# Search over biaxial strain in the (001) plane for a prescribed mean nearest-neighbour distance of Al5Cu3Pt2 (P4/mmm)

Objective: find the biaxial strain in the (001) plane at which the mean nearest-neighbour distance of Al5Cu3Pt2 (P4/mmm) reaches 2.5858 Å within 0.0010 Å. Each run is an r2SCAN calculation in the unnamed plane-wave code. Runs are available only at the following settings: -1.5, -0.75, 0, +0.75 and +1.5 %.

The initial calculation at 0 % yields 2.5961 Å.

Because stretching a crystal usually moves its atoms apart, and the value obtained so far is too high, the search moves to -0.75 %. This run gives 2.5901 Å.

A straight line through the two most recent results crosses the target at approximately -1.29 %. Calculated at -1.5 %: 2.5865 Å.

The result agrees with the target of 2.5858 Å within the tolerance. The search is complete after three runs.